Among 12 crystals of three elements, the aim is one with an effective hole mass of 0.169 mₑ, give or take 0.010 mₑ. The effective hole mass is calculated with PBE in Quantum ESPRESSO 7.5 for one candidate after another. Each candidate's minimum direct gap has been calculated before, and the values are listed below.

```
candidate  structure  minimum direct gap (eV)
Zn2As3I         C2/c                     1.18
NaYSe2          R-3m                     2.78
Zn4CdSe5       I-4m2                     0.93
YAl3N4         Pm-3m                     1.43
Cd5Se4S          R3m                     0.51
Cd5TeSe4       I-4m2                     0.36
Al4Ga3As7        R3m                     0.78
Ga6AsN5         P31m                     0.84
Ga8As7P           Pm                     0.30
LiSbO2          R-3m                     1.18
CdPb2S3        P-3m1                     0.70
Al2CdTe4      spinel                     0.74
```

Among crystals of three elements, a larger minimum direct gap has mostly gone together with a larger effective hole mass in earlier results, and that pattern guides the search.

1. The search starts with Zn2As3I, which gives 0.470 mₑ.
2. Above the target, then. Next in line is Cd5Se4S, chosen for its smaller minimum direct gap of 0.51 eV, and it gives 0.167 mₑ.

This is the crystal the search was looking for, found after two runs.